Target: Fermi velocity of WSiGe (I4mm) equal to 4.69 ×10⁵ m/s within 0.01 ×10⁵ m/s, varying biaxial strain in the (001) plane. Method PBE, code Quantum ESPRESSO 7.5. The setting can only take the values 0, +0.5, +1 and +1.5 %.

At 0 % the result is 4.72 ×10⁵ m/s. Result of the first run is too high, and it was taken at the outermost setting. The search therefore continues on the only side left, with +1 %, giving 4.65 ×10⁵ m/s. A straight-line estimate through the last two runs gives about +0.43 %. Running the nearest setting, +0.5 %, yields 4.69 ×10⁵ m/s. This meets the target within the tolerance. Total: three runs.